**Finding the thickness of a film with (100) faces that gives FeNi (C2/m) its target density of states near the Fermi level**

The question for FeNi (C2/m) is at which thickness of a film with (100) faces its density of states near the Fermi level reaches 1.038 states/eV per atom, within 0.010 states/eV per atom. We answer it with PBE calculations in SIESTA. The settings available for runs are 4.1, 8.3, 12.4 and 16.5 Å, and only those.

First up is 4.1 Å, giving 1.180 states/eV per atom. Too high at the very first setting, which was already at the edge of the range. So the search can only continue on one side, and 8.3 Å is the next stop. It returns 1.038 states/eV per atom. Close enough to the target of 1.038 states/eV per atom, so we are done after two runs.